The question for InBiS3 (R3m) is which share of S replaced by Te puts its volume per atom at 29.005 Å³, allowing 0.400 Å³ either way. We find out with SCAN+rVV10 calculations in VASP 6.6.1. Only the settings 0, 33.3, 50, 83.3 and 100 % were available for the calculations.

Our first run is at 83.3 %, and it comes out at 31.140 Å³. Since the value is too high and one run leaves the direction open, we add a run at 33.3 %, giving 26.959 Å³. A straight line through the last two runs reaches the target at about 58 %. The nearest available setting is 50 %, which gives 28.726 Å³. With this result inside the tolerance, we can stop the search.